Screening crystals of space group I4/mmm by their mean nearest-neighbour distance

We have 12 crystals of space group I4/mmm. We want one with a mean nearest-neighbour distance of 3.37 Å, give or take 0.03 Å. Each candidate is calculated separately with PBEsol in VASP 6.6.1. Here are the candidates with their mean atomic mass. These values are known in advance.

```json
[
  {"candidate": "SmMn2Si2", "mean atomic mass (u)": 63.3},
  {"candidate": "Sr2Hg", "mean atomic mass (u)": 125.3},
  {"candidate": "La2MnN2Cl2", "mean atomic mass (u)": 61.7},
  {"candidate": "CsTi2P2", "mean atomic mass (u)": 58.1},
  {"candidate": "YAlIn2N4", "mean atomic mass (u)": 50.2},
  {"candidate": "Co4NiSn10", "mean atomic mass (u)": 98.8},
  {"candidate": "GeO2", "mean atomic mass (u)": 34.9},
  {"candidate": "Sc2In2As3N", "mean atomic mass (u)": 69.8},
  {"candidate": "Al2CuAg2", "mean atomic mass (u)": 66.7},
  {"candidate": "ZrTa2C3", "mean atomic mass (u)": 81.5},
  {"candidate": "Y2NiO4", "mean atomic mass (u)": 42.9},
  {"candidate": "Ti2Al12WMo", "mean atomic mass (u)": 43.7}
]
```

We can use earlier results for crystals of space group I4/mmm. In these, a higher mean atomic mass usually comes with a larger mean nearest-neighbour distance. So the mean atomic mass helps us choose.

Let us begin with La2MnN2Cl2. Its mean nearest-neighbour distance is 2.42 Å. This result is too low. So we pick a crystal with a higher mean atomic mass. We choose Co4NiSn10, whose mean atomic mass is 98.8 u. It gives 2.64 Å. The value lies below the target. The next candidate should have a higher mean atomic mass. Sr2Hg has 125.3 u, and it gives 3.37 Å. This is the crystal we were looking for. The search stops here.